## Target density for SrSc2PbO6 (P4/mmm): search over pressure

For SrSc2PbO6 (P4/mmm), the pressure is varied until the density comes to 5.75 g/cm³ within 0.02 g/cm³. Runs use SIESTA 5.4.2 with PW91. Each run must use one of the following settings: 0, 3, 6 and 9 GPa.

Run 1 at 0 GPa: 5.62 g/cm³.

The value is too low, and pressure raises the density. The next setting is therefore 3 GPa, with a result of 5.76 g/cm³.

This is within the tolerance, so the search ends.

Interpolated setting for exactly 5.75 g/cm³: about 2.79 GPa.